# Which biaxial strain in the (001) plane gives the wanted strain normal to the plane for Na2S (antifluorite)

The strain normal to the plane of Na2S (antifluorite) should come to 0.569 %, within 0.100 %. The question is which biaxial strain in the (001) plane achieves this. Runs with PBEsol in Quantum ESPRESSO 7.5 are used to find out. Only -2, -1, +1 and +2 % can be used. Other settings are not available for runs.

A first calculation at +1 % gives -0.590 %. So far the result is too low. Since a crystal that is stretched in a plane usually gets thinner across it, the search moves to -2 %. That run gives 1.251 %. The last two runs suggest, on a straight line, a setting of about -0.9 %. The nearest available one is -1 %. At -1 %, the value is 0.613 %. This lies within the tolerance. The search took three runs.